## Tuning the minimum direct gap of AlN (wurtzite) by biaxial strain in the (11-20) plane

For AlN (wurtzite), we search for the biaxial strain in the (11-20) plane that gives a minimum direct gap of 6.214 eV within 0.010 eV. The runs use PBEsol0 in PySCF. We used structures relaxed with PBE. Calculations are available only at -4.5, -3, -1.5 and 0 %.

A first run at 0 % yields 6.065 eV. The search began at an end of the available settings. That result falls short of the target. The next candidate is −1.5 %, on the only side left. It yields 6.182 eV.

The value moved the right way but not far enough. Going on to −3 % gives 6.254 eV. No setting meets the tolerance. The target of 6.214 eV lies between the results for −3 % and −1.5 %, two neighbouring settings. The closer one is −1.5 %, with 6.182 eV. A straight line between the two results reaches the target near −2.2 %.